Which of 13 sheets that contain sulfur reaches an electron affinity of 4.133 eV, within 0.100 eV? To answer this, the electron affinity is calculated with r2SCAN+D3(BJ) in the unnamed plane-wave code, one candidate after another. For each of the candidates, the band gap is known from previous calculations, as summarised in the table that follows.

```
candidate	form	band gap (eV)
HfSnSeS3	single layer	0.4
SbS2	2 layers	1.5
LuBiS2O	2 layers	0.8
Hf3Se5S	2 layers	1.0
GaS	single layer	2.8
ZrHfSn2S8	2 layers	1.6
InS	3 layers	1.5
MoSeS	single layer	1.7
ZrHfS4	2 layers	1.5
Au2SO4	4 layers	1.5
ZrSnS4	2 layers	0.6
TiS3	single layer	0.5
WSeS	single layer	1.8
```

Earlier results for sheets that contain sulfur show that those with a larger band gap mostly have a smaller electron affinity, and this trend guides the choice of candidates. The first crystal calculated is Au2SO4, which gives 4.288 eV. The result lies above the target, so the next candidate should have a larger band gap. This is ZrHfSn2S8, whose band gap is 1.6 eV, and it yields 5.317 eV. With ZrHfSn2S8, the result moves away from the target rather than towards it, indicating that the band gap is not the whole story. The search continues with the remaining candidates. With the value too high, the next choice is GaS, which has a larger band gap of 2.8 eV and gives 3.651 eV. Since this is too low, a crystal with a smaller band gap is taken next: WSeS, with a band gap of 1.8 eV, which gives 3.739 eV. The result is too low, so a candidate with a smaller band gap is needed, and MoSeS, at 1.7 eV, gives 4.124 eV. This is accordingly the crystal that the search set out to find.